**Determination of the biaxial strain in the (001) plane that yields a prescribed in-plane stress in TiNbMoN3 (Amm2)**

A sequence of runs with optB88-vdW in CP2K is carried out to identify the biaxial strain in the (001) plane at which the in-plane stress of TiNbMoN3 (Amm2) equals 5.39 GPa within 1.00 GPa. The settings considered here are restricted to -1.6, -0.8, +0.8 and +1.6 %.

An initial run is made at −1.6 % and results in −12.38 GPa. It is known that more stretching needs more tensile stress. With the current value too low, the calculation was therefore repeated at −0.8 %, which yielded −6.06 GPa.

From a straight line through the two most recent results, the target is expected at about +0.65 %. The run is made at +0.8 %, the nearest available setting, and gives 5.76 GPa. With this value, the target of 5.39 GPa is met within the tolerance, so the search was ended after three runs.